From a set of 14 crystals that contain bismuth, a crystal with a band gap of 1.923 eV is sought, with a tolerance of 0.200 eV. The band gap is computed for one candidate at a time using HSE06 in VASP. The geometries were taken from an earlier relaxation carried out with PBEsol.

The known values of mean atomic mass for the candidates are given below.

```
candidate       structure  mean atomic mass (u)
Sc2InBiO6              Cm                  51.0
TaBiTe4              R-3m                 150.1
K2AuBiI6            Fm-3m                 124.6
GdYPt2Bi2             R3m                 175.7
Ba3BiN           P6_3/mmc                 127.0
Cs2KBiCl6           Fm-3m                  72.7
Al5BiSb4              R3m                  83.1
CoNiBi2O6            P4mm                  63.2
GdPtBi       half-Heusler                 187.1
LiCr4BiO8           I-4m2                  39.4
ZnCd5BiAsP2          Amm2                  97.3
LaAl2BiO6             R32                  49.8
Ba4BiSb              I4mm                 146.7
ScAlBi2O6          P4/mmm                  58.6
```

In earlier results for crystals that contain bismuth, those with a higher mean atomic mass have mostly shown a smaller band gap. The search makes use of this relation when selecting candidates. ZnCd5BiAsP2 is taken as the first candidate. The calculated band gap is 0.000 eV. This is too low, so a crystal with a lower mean atomic mass is chosen next: LiCr4BiO8, with a mean atomic mass of 39.4 u. It gives 3.189 eV. Fitting a straight line to the last two points gives a mean atomic mass of roughly 62.4 u for the target. Among the candidates left, CoNiBi2O6, with 63.2 u, is closest. Its result is 0.000 eV. From the last two results, a linear estimate indicates a mean atomic mass of approximately 48.8 u. The next candidate is therefore LaAl2BiO6 (49.8 u), with the result 3.875 eV. On a linear estimate from the last two results, the target corresponds to a mean atomic mass of about 56.6 u. The candidate nearest to this is ScAlBi2O6, at 58.6 u, and the calculation gives 1.923 eV. The target of 1.923 eV is met by ScAlBi2O6, which gives 1.923 eV. In total, five runs were required.